Goal: among 11 crystals that contain titanium, find one with a density of states near the Fermi level of 1.05 states/eV per atom, within 0.04 states/eV per atom. Density of states near the Fermi level is calculated one candidate at a time with PBEsol in GPAW 26.7.0.

Mean nearest-neighbour distance of the candidates, from earlier calculations:

| candidate | mean nearest-neighbour distance (Å) |
|---|---|
| TiCuPt (half-Heusler) | 2.494 |
| TiTa2N3 (P-6) | 2.059 |
| HfTi2 (P-6m2) | 2.757 |
| Ti3Bi (P6_3/mmc) | 2.852 |
| CsTiF3 (cubic perovskite) | 2.312 |
| TiAlCuAg (P4mm) | 2.641 |
| MgTiSe3 (Cm) | 2.508 |
| TiH2 (I4/mmm) | 1.895 |
| TiMo2 (I4/mmm) | 2.678 |
| CaTi2S4 (P2/m) | 2.472 |
| TiGaNi (P-62m) | 2.478 |

Earlier results for crystals that contain titanium show that a larger mean nearest-neighbour distance mostly comes with a higher density of states near the Fermi level. This guides the choice of candidate. Starting point TiH2, result 0.38 states/eV per atom. Result too low. Next candidate CsTiF3, mean nearest-neighbour distance 2.312 Å, larger than before. Result 0.69 states/eV per atom. Straight-line estimate for mean nearest-neighbour distance: 2.796 Å. Of the remaining crystals, HfTi2 (2.757 Å) comes closest. Result 1.03 states/eV per atom. That matches the target of 1.05 states/eV per atom, so this crystal is the answer. Search closed after three runs.